## In-plane stress of Ge3Sn5 (P-43m) as a function of biaxial strain in the (001) plane

At which biaxial strain in the (001) plane does the in-plane stress of Ge3Sn5 (P-43m) equal 1.5 GPa, within 0.2 GPa? GFN1-xTB calculations in tblite 0.8.0 are used to answer this. Runs are available at -2.4, -1.2, +1.2 and +2.4 % and at no intermediate or further settings.

The first run, at +1.2 %, gives 0.8 GPa. The result so far is too low. Since more stretching needs more tensile stress, the next run used +2.4 %, which gave 1.5 GPa. The result is within the tolerance, which ends the search. In total, two runs were needed.